The aim was to find the biaxial strain in the (010) plane for which the mean nearest-neighbour distance of Mg2Zn3O5 (Imm2) equals 1.973 Å within 0.001 Å. All runs used rigid-ion Morse in LAMMPS. Calculations are available only at the following settings: 0, +1.2, +2.4 and +3.6 %.

The search started at 0 % with a result of 1.967 Å. Because stretching a crystal usually moves its atoms apart, a value that is too low indicates on which side the target lies. The next run was therefore made at +1.2 % and yielded 1.973 Å. The search concludes at +1.2 %, whose value of 1.973 Å meets the target.